Finding a crystal with a given minimum direct gap among crystals that contain germanium

Which of 11 crystals that contain germanium has a minimum direct gap of 4.404 eV, within 0.200 eV? We calculate the minimum direct gap for one candidate at a time, with r2SCAN in VASP 6.6.1. We take the structures as relaxed with PBE. The table gives the known mean atomic mass of each candidate.

```
candidate           mean atomic mass (u)
Zn2GeSnO6 (R3)                        42
ZrHfTiGeO8 (I-4)                      43
LiGeBO4 (I-4)                         22
CsGeI2Cl (Pmmm)                       99
Si3GeO8 (P2/m)                        24
HfSiGe2O6 (P4/mmm)                    45
ZrTiGe2O8 (P-42m)                     34
GeSn4Te4Se (R3m)                     114
SiGe (P-6m2)                          50
SiGe3O8 (C2)                          31
Ge2SnTe3 (C2/m)                      108
```

The choice follows a trend from earlier results for crystals that contain germanium: a higher mean atomic mass mostly comes with a smaller minimum direct gap. The search begins with LiGeBO4, at a minimum direct gap of 5.527 eV. The result lies above the target. The next candidate needs a higher mean atomic mass. We take ZrHfTiGeO8 (43 u) and get 3.866 eV. We draw a straight line through the last two points. It predicts the target near a mean atomic mass of 36 u. The closest remaining candidate is ZrTiGe2O8 (34 u). Its result is 1.945 eV. Here the guide does not hold. ZrTiGe2O8 moves away from the target, so the mean atomic mass is not the whole story. We go on. We need a higher value, so we move to a lower mean atomic mass. Si3GeO8 has 24 u and gives 4.296 eV. This is within the tolerance of the target, and the search stops after four runs.